The task is to find, among 13 crystals of space group P-6m2 that contain oxygen, one whose volume per atom equals 11.82 Å³ within 0.60 Å³. Each candidate is calculated in turn with the unnamed code at the PBE level. The mean atomic mass of each candidate is already known and is listed below.

```
candidate  mean atomic mass (u)
ZnBe2O3                      22
Ta4O                        148
Ta2B2O                       80
K2TaO3                       51
Zn5O                         57
InCu3O3                      50
Hg2O                        139
GaO                          43
Zn2Ga2O3                     45
SnPb2O3                      97
Mg3NbO2                      33
La2O                         98
ZnO5                         24
```

Among crystals of space group P-6m2 that contain oxygen, those with a higher mean atomic mass have mostly been found to have a larger volume per atom as well. The choice is guided accordingly.

1. The first crystal calculated is Ta4O, with a volume per atom of 23.10 Å³.
2. Since the result is too high, a lower mean atomic mass is required. The candidate Ta2B2O (80 u) gives 13.63 Å³.
3. A straight line through the last two results puts the target at a mean atomic mass of about 67 u. Of the candidates left, Zn5O comes nearest, at 57 u. It gives 13.85 Å³.
4. Contrary to the rule of thumb, the result for Zn5O moved away from the target. The mean atomic mass is therefore not a sufficient guide, and the search is continued. Since the result is too high, a lower mean atomic mass is required. The candidate GaO (43 u) gives 15.26 Å³.
5. The result for GaO moved away from the target, contrary to the rule of thumb, so the mean atomic mass is evidently not the only factor. The search is continued. Since the result is too high, a lower mean atomic mass is required. The candidate ZnO5 (24 u) gives 14.84 Å³.
6. As the value lies above the target, ZnBe2O3 is selected, having a lower mean atomic mass of 22 u. It gives 11.58 Å³.

The target, 11.82 Å³, is met by this crystal, which is therefore the one sought.